### A screen of crystals of space group I4mm by longitudinal speed of sound

Which of 16 crystals of space group I4mm has a longitudinal speed of sound of 5.92 km/s, within 0.09 km/s? The longitudinal speed of sound is calculated for one candidate at a time. The calculations use SevenNet-l3i5 in SevenNet 0.13.0. Each candidate comes with a known mean atomic mass. The values are listed here.

| candidate | mean atomic mass (u) |
|---|---|
| Sr3FeWO7 | 51.2 |
| ZrHfTi2Pb4O12 | 69.3 |
| CrAlMo | 58.3 |
| VWGe | 102.5 |
| NaLaTiO4 | 39.1 |
| YCu2SiGe | 63.3 |
| TaNb2CN2 | 67.8 |
| LaTiAgO4 | 51.2 |
| TaNb3Ge4Sb2As2 | 95.3 |
| AlGaInN3 | 42.3 |
| CoNiCu | 60.4 |
| TiTaNbN3 | 60.6 |
| BaFe2AsP | 71.0 |
| HfTaNbC3 | 81.4 |
| Zr2HfNb2N5 | 61.7 |
| Nb2VCN2 | 46.1 |

The choice is guided by earlier results. In crystals of space group I4mm, the mean atomic mass and the longitudinal speed of sound mostly move in opposite directions. A higher mean atomic mass points to a lower longitudinal speed of sound. BaFe2AsP is calculated first. The result is 4.47 km/s. The value falls short. So the search moves to a lower mean atomic mass. Next is Nb2VCN2, with 46.1 u. It yields 7.57 km/s. A linear estimate points to a mean atomic mass of roughly 59.4 u. Of the remaining crystals, CoNiCu is closest, with 60.4 u. The calculation gives 5.77 km/s. A straight line through the last two results puts the target at a mean atomic mass of about 59.2 u. Among the crystals left, CrAlMo comes nearest, at 58.3 u. It gives 5.98 km/s. This crystal meets the target of 5.92 km/s. The search is complete.